The question addressed was at what biaxial strain in the (10-10) plane the mean nearest-neighbour distance of MgZn8CdSe10 (P3m1) would be 2.45 Å, with a tolerance of 0.01 Å. It was answered by a series of r2SCAN calculations in VASP. Runs were possible only at the following settings: -1.5, 0, +1.5 and +3 %.

Starting at 0 %, the calculation gave a value of 2.47 Å. The current value was too high, and because stretching a crystal usually moves its atoms apart, the search turned to the side this implied. At -1.5 % the result was 2.45 Å. This met the target of 2.45 Å within the tolerance, and no further runs were made.